Search over pressure for a target lattice parameter a of Cd5Te4Se (I4/mmm)

The task was to determine at which pressure Cd5Te4Se (I4/mmm) has a lattice parameter a of 4.2192 Å to within 0.0040 Å. I answered it with r2SCAN runs in VASP 6.6.1. My runs are restricted to a fixed set of settings, namely 0, 1, 2, 3 and 4 GPa.

Starting point: 0 GPa, result 4.2443 Å. The last value was too high. Because pressure usually shortens the lattice parameters, I chose 2 GPa for the next run, and it gave 4.1987 Å.

From a straight line through the last two runs I expected the target near 1.1 GPa. The run at 1 GPa, the nearest setting, gave 4.2205 Å. The result lies within the tolerance of the target, so no further runs are needed.